# Memo: biaxial strain in the (001) plane needed to reach a target mean nearest-neighbour distance for ZrTi2VC4 (Pmmm)

Target: a mean nearest-neighbour distance of 2.111 Å for ZrTi2VC4 (Pmmm), within 0.002 Å. The setting varied is biaxial strain in the (001) plane, and the mean nearest-neighbour distance is calculated with PBE using VASP 6.6.1. Only the following settings can be checked: -3.6, -2.4, -1.2 and 0 %.

First, at 0 %: 2.153 Å. So far the value is too high, and stretching a crystal usually moves its atoms apart. On that basis −1.2 % is next. Outcome: 2.140 Å.

The next setting comes from a straight line through the last two runs, which hits the target at roughly −3.9 %. Nearest available is −3.6 %, with 2.112 Å. Since this is within tolerance, the search ends after three runs.